The search covers 14 crystals with the rock-salt structure, looking for a minimum direct gap of 4.903 eV within 0.100 eV. I calculated the minimum direct gap for one candidate at a time, with WC in FLEUR. For the crystal structures, a relaxation with another method, PBE, was done first. What we did know from the start is the mean atomic mass of each crystal:

```
candidate	mean atomic mass (u)
ZnO	41
KCl	37
AgCl	72
MgO	20
AgBr	94
MgTe	76
GaN	42
PbS	120
TlI	166
KBr	60
LiBr	43
KF	29
NaCl	29
BaO	77
```

Earlier results for crystals with the rock-salt structure show that those with a higher mean atomic mass mostly have a smaller minimum direct gap. That gives a sensible way to choose which candidate to try.

1. For the first run I took KBr, and the result is 4.266 eV.
2. This is less than the target, which points toward a lower mean atomic mass. LiBr, with 43 u, gives 4.732 eV.
3. From a linear estimate based on the last two results, a mean atomic mass of about 37 u is needed. Among the remaining crystals KCl, at 37 u, is nearest to that. It gives 5.002 eV.

That is close enough to 4.903 eV, so the search stops with this crystal.